At which biaxial strain in the (010) plane does the density of SiGe2Sn (Pmm2) reach 4.94 g/cm³, within 0.01 g/cm³? This is answered by calculations with r2SCAN in VASP 6.6.1. We can perform runs at -3, -2, -1 and 0 %, but at no other settings.

At 0 %, the starting point, the calculation gives 4.86 g/cm³.

The present result is too low, and stretching a crystal usually lowers its density. This points to -2 % as the next setting. There the value comes out at 5.00 g/cm³.

A linear estimate from the last two points puts the target near -1.1 %, so the run is made at -1 %, the closest setting available, and gives 4.94 g/cm³.

This value satisfies the tolerance, so the protocol stops at this point.